The question is which biaxial strain in the (0001) plane gives ZnS (wurtzite) a density of 4.05 g/cm³, with a tolerance of 0.01 g/cm³. Runs with PBEsol in GPAW settle it. Our calculations admit no settings other than 0, +1, +2 and +3 %.

The first run, at 0 %, gives 4.21 g/cm³. So far the value is too high. Given that stretching a crystal usually lowers its density, the search turns to +1 %, where the calculation yields 4.15 g/cm³.

The last two runs, joined by a straight line, point to roughly +2.7 %. We choose +3 %, the nearest available setting, and find 4.04 g/cm³. That meets the target: at +3 % the value is 4.04 g/cm³, after three runs.